Finding a crystal with the wanted density among crystals of two elements

Among 12 crystals of two elements, we look for one with a density of 2.208 g/cm³, to within 0.200 g/cm³. Each candidate is calculated in turn, with LAK in VASP.

Here are the candidates with their known mean atomic mass:

\begin{tabular}{lr}
\hline
candidate & mean atomic mass (u) \\
\hline
GaSb (zinc blende) & 95.74 \\
LiSi (Fd-3m) & 17.51 \\
PbSe (rock salt) & 143.09 \\
HfCo (CsCl type) & 118.71 \\
ZnS (zinc blende) & 48.72 \\
ZrO (P4/mmm) & 53.61 \\
GaP (wurtzite) & 50.35 \\
PbTe (rock salt) & 167.40 \\
MgSi (Cmcm) & 26.20 \\
GaN (wurtzite) & 41.87 \\
BAs (zinc blende) & 42.87 \\
CdTe (zinc blende) & 120.00 \\
\hline
\end{tabular}

For crystals of two elements, earlier results suggest a simple rule: a higher mean atomic mass mostly means a higher density. We follow it here. The first candidate is BAs, and its density comes out as 5.055 g/cm³. Too high, so we move to a lower mean atomic mass and try LiSi (17.51 u), which gives 2.085 g/cm³. So this is the crystal we wanted, and the search ends here.